### Locating the target maximum zone-centre phonon frequency without LO shift in a screen of crystals that contain tin

This report tracks a search among 8 crystals that contain tin for a maximum zone-centre phonon frequency without LO shift of 222 cm⁻¹ within 20 cm⁻¹, using MACE-MPA-0 in MACE, one candidate per run.

The candidates and their known mean atomic masses are listed below.

| candidate | structure | mean atomic mass (u) |
|---|---|---|
| Li4CdAu2Sn | R3m | 82 |
| Co2AgSn | Pmm2 | 86 |
| GeSn5O6 | Cm | 64 |
| Sc2GeSnO6 | R3 | 38 |
| VCu2Sn | Ama2 | 74 |
| CuAu3Sn4 | C2/m | 141 |
| Hf2Sn3O10 | Cmmm | 58 |
| MgCdSn2O6 | R3 | 47 |

Earlier results for crystals that contain tin show that those with a higher mean atomic mass mostly have a lower maximum zone-centre phonon frequency without LO shift. This guides the choice.

1. The first candidate is CuAu3Sn4, with a maximum zone-centre phonon frequency without LO shift of 179 cm⁻¹.
2. Too low. We move to a lower mean atomic mass and take Co2AgSn (86 u), which gives 215 cm⁻¹.

Co2AgSn gives 215 cm⁻¹, which meets the target of 222 cm⁻¹. Total: two runs.